At which pressure does the lattice parameter a of CeCu2Si2 (I4/mmm) reach 3.9889 Å, within 0.0060 Å? We answer this with r2SCAN calculations in VASP 6.6.1. Keep in mind that runs are possible only at 0, 4, 8 and 12 GPa.

We begin with 0 GPa, which gives 4.0664 Å. The value so far is too high. Since pressure usually shortens the lattice parameters, the next run uses 8 GPa, which gives 3.9878 Å. That is within the tolerance, and the search ends here. An interpolation between the runs puts exactly 3.9889 Å at roughly 7.89 GPa.